The aim is to find, among 14 crystals of two elements, a crystal whose Fermi velocity is 9.465 ×10⁵ m/s to within 0.300 ×10⁵ m/s. Each candidate is calculated in turn with PBEsol using GPAW.

From earlier calculations, the mean nearest-neighbour distance of each candidate is already known:

```
candidate             mean nearest-neighbour distance (Å)
CoSi (P4/mmm)                                        2.40
NiO (zinc blende)                                    1.91
NbRu (R-3m)                                          2.75
CuGe2 (I4/mmm)                                       2.60
AlMo3 (Fm-3m)                                        2.70
GePb (I-4m2)                                         2.91
CuBi (NiAs type)                                     2.68
Hg2Sn (antifluorite)                                 2.98
NiAs (NiAs type)                                     2.42
Rh2Ru (Immm)                                         2.65
RhRu (R-3m)                                          2.67
CuS (rock salt)                                      2.41
ScSi (Cmcm)                                          2.58
NiGe2 (fluorite)                                     2.45
```

Since earlier results for crystals of two elements show that a larger mean nearest-neighbour distance mostly comes with a higher Fermi velocity, that relation is used to decide which candidate to try.

1. The search begins with NiGe2, for which the Fermi velocity is 7.940 ×10⁵ m/s.
2. The value falls short, so the next choice is CuGe2, whose mean nearest-neighbour distance of 2.60 Å is larger. Its result is 9.667 ×10⁵ m/s.

This crystal fits the requirement, so no further candidates need to be checked.